At which strain along [11-20] under uniaxial stress does the mean nearest-neighbour distance of W2SeS3 (P3m1) come to 2.4010 Å, within 0.0004 Å? We answer this with LDA calculations in the unnamed plane-wave code. Calculations are available only at 0, +1, +2 and +3 %.

At 0 %, the first calculation yields 2.4089 Å. At the extreme setting the first result was too high, which leaves settings on one side only. The next run, at +1 %, gave 2.4063 Å. A straight line through the two most recent points meets the target near +3.0 %. The run at +3 %, the nearest possible setting, yields 2.4009 Å. This value falls within the tolerance, and no further runs are needed.